Target: a density of 4.50 g/cm³ for Ga3As2P (P3m1), within 0.01 g/cm³. Setting varied: biaxial strain in the (0001) plane. Method: GFN1-xTB in tblite. Only the settings -1.5, -0.75, 0, +0.75 and +1.5 % can be used here, so any value in between has to be judged from these runs.

The first run, at 0 %, gives 4.60 g/cm³.

The current value is too high, and stretching a crystal usually lowers its density. This points to +1.5 % as the next setting. The run gives 4.50 g/cm³.

This falls inside the tolerance, so no further runs are needed. In total the search took two runs.